# A target minimum optical phonon frequency among crystals of space group R3m

We're looking among 10 crystals of space group R3m for one with a minimum optical phonon frequency of 31 cm⁻¹, give or take 5 cm⁻¹. Each candidate is calculated with SevenNet-l3i5 in SevenNet, one after the other.

So before starting, here is the bulk modulus of each candidate, as found in earlier calculations.

<table>
<tr><th>candidate</th><th>bulk modulus (GPa)</th></tr>
<tr><td>Zn4CdTe4Se</td><td>42.9</td></tr>
<tr><td>HfTaSiC</td><td>172.1</td></tr>
<tr><td>Ga2In2SbAs3</td><td>46.7</td></tr>
<tr><td>GaB3Sb2P2</td><td>97.2</td></tr>
<tr><td>ZnSiN2</td><td>184.6</td></tr>
<tr><td>Cu2PtRh</td><td>194.8</td></tr>
<tr><td>TaMoSiC</td><td>192.3</td></tr>
<tr><td>HfNbSiC</td><td>170.5</td></tr>
<tr><td>Zn3Cu2O5</td><td>126.8</td></tr>
<tr><td>HfVSiC</td><td>199.3</td></tr>
</table>

So for crystals of space group R3m, the earlier results suggest a rule: when the bulk modulus is higher, the minimum optical phonon frequency is mostly higher too. We use that to pick candidates. Let's begin with HfVSiC. Its minimum optical phonon frequency is 165 cm⁻¹. Too high. We go to a lower bulk modulus and take Zn4CdTe4Se, whose bulk modulus is 42.9 GPa. That gives 25 cm⁻¹. Fitting a straight line through the last two results gives a bulk modulus near 49.6 GPa. We pick Ga2In2SbAs3, at 46.7 GPa, the nearest one left, and get 30 cm⁻¹. So this crystal is the match, and the search ends after three runs.